**Tuning the density of Sr2HfSnO6 (Fm-3m) by means of the pressure**

This workflow searches for the pressure that brings the density of Sr2HfSnO6 (Fm-3m) to 6.740 g/cm³ (tolerance 0.010 g/cm³). Each run is a PBE calculation in VASP. Calculations can be carried out only at 0, 2, 4 and 6 GPa, so any answer is restricted to these settings.

At 2 GPa, the initial run yields 6.821 g/cm³. At this point the result is too high. It is known that pressure raises the density, so the search moves to 0 GPa, obtaining 6.736 g/cm³. That is within the tolerance of the target value, and no further runs are needed. An interpolation between the runs puts the exact target of 6.740 g/cm³ at roughly 0.09 GPa.